Calculations with PW91, run in VASP, are made one candidate at a time to find which of 10 crystals that contain magnesium reaches a band gap of 1.528 eV, within 0.100 eV. The mean nearest-neighbour distance of each candidate is known from earlier calculations and is listed below.

| candidate | structure | mean nearest-neighbour distance (Å) |
|---|---|---|
| LiMg2Ag | Heusler | 2.8904 |
| MgH2 | rutile | 1.9370 |
| LiMg | P4/mmm | 2.9726 |
| MgZnSe2 | R-3m | 2.7081 |
| MgZnO2 | P4/mmm | 2.1425 |
| Li2Mg | cubic Laves | 2.9269 |
| Mg2SnO4 | spinel | 2.0242 |
| Mg2Zn4Se5S | P3m1 | 2.4756 |
| MgSnB2O6 | R-3 | 1.5314 |
| Mg2SeS | Ima2 | 2.4991 |

Earlier results indicate that, for crystals that contain magnesium, the band gap is mostly smaller where the mean nearest-neighbour distance is larger. The choice of candidates follows this pattern.

For LiMg, the first candidate, the calculated band gap is 0.000 eV. Since the value is too low, we turn to Mg2Zn4Se5S, with a smaller mean nearest-neighbour distance of 2.4756 Å. The result is 1.470 eV. This crystal meets the target within the tolerance, which ends the search after two runs.